The lattice parameter a of Ag (fcc) as a function of pressure, and where it hits the target

This search concerns Ag (fcc): which pressure gives a lattice parameter a of 4.10 Å, within 0.01 Å? Each run is an EAM calculation in LAMMPS. Only the settings 0, 2, 4 and 6 GPa are available, so the search is limited to these values.

First setting: 6 GPa. Result: 4.02 Å. Our value is too low, and pressure usually shortens the lattice parameters. The search therefore moves to 2 GPa, where we get 4.06 Å.

Right direction, but still short. Going on to 0 GPa gives 4.09 Å. With 4.09 Å at 0 GPa, the target is met. In total we needed three runs.